**Tuning CaMgFeH6 (F-43m) to a wanted density by varying the biaxial strain in the (110) plane**

To find the biaxial strain in the (110) plane that brings the density of CaMgFeH6 (F-43m) to 3.02 g/cm³ (within 0.01 g/cm³), I ran a series of LDA calculations with VASP. You can't pick an arbitrary value here. Runs are possible only at -1.5, -0.75, 0, +0.75 and +1.5 %.

The run at +0.75 % is the starting point, and it yields 2.93 g/cm³.

The value so far is too low. Since stretching a crystal usually lowers its density, the next setting to try is 0 %, and that gives 2.96 g/cm³.

A linear estimate from the last two runs says about −1.50 %. So the next run is at −1.5 %, the nearest available, giving 3.02 g/cm³.

That is within the tolerance, so the search stops here.